**Screening of crystals of three elements for a wanted maximum zone-centre phonon frequency without LO shift**

Among 11 crystals of three elements, one with a maximum zone-centre phonon frequency without LO shift of 537 cm⁻¹, within 10 cm⁻¹, is sought. The maximum zone-centre phonon frequency without LO shift is calculated for one candidate after another with PET-OMat-S in UPET 0.3.1. Each candidate is listed below with its mean atomic mass, known in advance.

| candidate | structure | mean atomic mass (u) |
|---|---|---|
| In3SbP2 | I-4m2 | 88.03 |
| CoCuPt | half-Heusler | 105.85 |
| Al3CuRu2 | Cmmm | 57.77 |
| Au2Ge2Se5 | P-3m1 | 103.78 |
| MgCo6Si6 | P6/mmm | 42.03 |
| Co4RuSi10 | I4/mmm | 41.18 |
| CsSrF3 | cubic perovskite | 55.50 |
| BeCuP | P4/nmm | 34.51 |
| NiCu9Pt2 | Cmmm | 85.06 |
| Zr2CrB2 | P4/mbm | 51.21 |
| FeCoPd2 | Cmmm | 81.90 |

For crystals of three elements, a higher mean atomic mass has mostly been found together with a lower maximum zone-centre phonon frequency without LO shift. The next candidate is chosen on this basis.

The search starts with Au2Ge2Se5, giving 176 cm⁻¹. This is too low, so a crystal with a lower mean atomic mass is taken next: Co4RuSi10, with 41.18 u. It gives 374 cm⁻¹. Too low a value is obtained, so the search moves to a lower mean atomic mass. For BeCuP, with 34.51 u, the result is 532 cm⁻¹. This crystal matches the target of 537 cm⁻¹, and the search is stopped.